### Finding the strain along [010] under uniaxial stress that gives YAl2N3 (Cmc2_1) a target mean nearest-neighbour distance

Using SevenNet-0+D3(BJ) in SevenNet, we looked for the strain along [010] under uniaxial stress at which the mean nearest-neighbour distance of YAl2N3 (Cmc2_1) equals 1.951 Å to within 0.001 Å. The settings open to us are -2, -1, 0, +1 and +2 %, and no runs are possible in between.

The first run, at 0 %, gives 1.945 Å. Our current value is too low. Physics points the way here: stretching a crystal usually moves its atoms apart. Following that, we moved to +1 % and obtained 1.948 Å. A linear estimate based on the last two runs suggests about +2.0 %, so the next run is at +2 %, which comes out at 1.951 Å. This meets the tolerance, and the search is finished.